## Tuning the minimum direct gap of GaInS2 (single layer) through the biaxial strain in its plane

The minimum direct gap of GaInS2 (single layer) depends on the biaxial strain in its plane. We look for the biaxial strain in its plane that gives 1.69 eV, within 0.03 eV. For this we run PBE calculations in VASP 6.6.1. Settings in between cannot be run. The allowed settings are -2, -1, 0, +1 and +2 %.

We start at 0 %. The result is 1.88 eV. This value is too high. One run does not show which way to go. So we make a second run at +2 %. It gives 1.53 eV.

A linear estimate from the last two runs points to about +1.1 %. We take the nearest setting, +1 %. The result is 1.70 eV. The value lies within the tolerance. We stop after three runs.

Every run from this section appears in the following table. The rows follow the order of the runs.

| strain (%) | minimum direct gap (eV) |
|---|---|
| 0 | 1.88 |
| 2 | 1.53 |
| 1 | 1.70 |